Find, with GLLB-SC in GPAW, the biaxial strain in the (001) plane that gives ZnIn2Se4 (I-4) a minimum direct gap of 1.913 eV within 0.007 eV. Each structure was first relaxed with PBEsol. Runs are possible only at -2, -1, 0, +1 and +2 %.

The run at 0 % comes out at 1.959 eV.

Too high, so a probe at -2 % follows and gives 1.868 eV.

Drawing a straight line through the last two results gives roughly -1.0 %. The closest setting, -1 %, yields 1.918 eV.

This is within the tolerance of the target, so the search ends.